To find the biaxial strain in the (11-20) plane at which MgCdSn2O6 (R3) has a volume per atom of 12.2 Å³ (within 0.1 Å³), I did a series of PBE runs with the unnamed code. The set-up only allows runs at -2.4, -1.2, 0, +1.2 and +2.4 %, so I can't check any intermediate values.

To begin with I did a run at -1.2 % and got 12.4 Å³.

So far the value had come out too high. As stretching a crystal usually gives it more volume, the sensible next step was -2.4 %, and that run gave 12.2 Å³. So -2.4 % does the job, giving 12.2 Å³ against the target of 12.2 Å³, and it took two runs.